The task is to find the share of As replaced by P at which LiAsSe2 (C2/m) has a volume per atom of 19.89 Å³. A deviation of 0.04 Å³ is allowed. Each run is a calculation with PBEsol, done in VASP. The allowed settings are 0, 25, 50, 75 and 100 %. We cannot run a calculation at any other setting.

At 100 %, the first calculation gives 19.69 Å³.

The first run used a setting at one end of the range, and its value is too low. Only settings on one side remain. The next run uses 75 %. It gives 19.87 Å³. This is within the tolerance, so the search ends.